Among 10 crystals of space group Immm, we look for a maximum zone-centre phonon frequency without LO shift of 822.53 cm⁻¹ within 20.00 cm⁻¹, computing each candidate with PBEsol in the unnamed code.

The table below lists the volume per atom of each candidate from earlier calculations.

```
candidate   volume per atom (Å³)
TaCu2                     13.497
NiRh2                     12.540
InCuAu2Sn2                19.825
Hf3TiO8                   11.935
Cu4Pt                     12.175
Hf2GeO6                   10.204
LaCr2B6                    9.367
SrZn2O3                   12.182
Y2TaAs3O                  20.745
Mg3RuC4                   11.041
```

Among crystals of space group Immm, a larger volume per atom has mostly gone together with a lower maximum zone-centre phonon frequency without LO shift in earlier results, and the search makes use of this. Candidate one is SrZn2O3, which yields 579.70 cm⁻¹. The result lies below the target. We move to a smaller volume per atom and choose Hf2GeO6 (10.204 Å³), which yields 667.07 cm⁻¹. To raise the result, we pick LaCr2B6, whose volume per atom is smaller at 9.367 Å³. The calculation gives 835.97 cm⁻¹. This crystal matches the target of 822.53 cm⁻¹, and the search stops after three runs.